The task is to find the biaxial strain in the (111) plane at which Ba2LiOsO6 (Fm-3m) has a volume per atom of 13.932 Å³, to within 0.020 Å³. The calculations use PBE in VASP 6.6.1. Only the settings -0.75, 0, +0.75 and +1.5 % are available for runs.

A first run at 0 % returns 13.784 Å³.

The value so far is too low. Since stretching a crystal usually gives it more volume, the next run uses +0.75 %. It gives 13.936 Å³. The deviation from the target of 13.932 Å³ is within the tolerance, so no further runs are needed.